### Finding a crystal with a target band gap among crystals of space group Cc

Among 11 crystals of space group Cc, find one with a band gap of 3.214 eV (tolerance 0.100 eV). Calculations: GLLB-SC in GPAW, one candidate per run. The crystal structures used here were relaxed with PBEsol first.

Candidates and their known mean atomic mass:

\begin{tabular}{lr}
\hline
candidate & mean atomic mass (u) \\
\hline
Sr2SeSO2 & 53.04 \\
SiSe2 & 62.01 \\
Ge2SiN4 & 32.77 \\
Cd4SiS6 & 60.92 \\
GeSeS & 61.22 \\
Ga3AlN4 & 36.52 \\
Be3Te2S & 52.38 \\
Si2CSO & 23.25 \\
GaCuSeS & 61.08 \\
Cu2GeS3 & 49.32 \\
BaTeSe & 114.63 \\
\hline
\end{tabular}

The choice uses a trend from earlier results for crystals of space group Cc: where the mean atomic mass is higher, the band gap is mostly smaller.

1. I started with Ga3AlN4. Its band gap comes out as 3.953 eV.
2. Too high. A higher mean atomic mass should help, so Be3Te2S (52.38 u) comes next and yields 3.136 eV.

It matches 3.214 eV, which ends the search after two runs.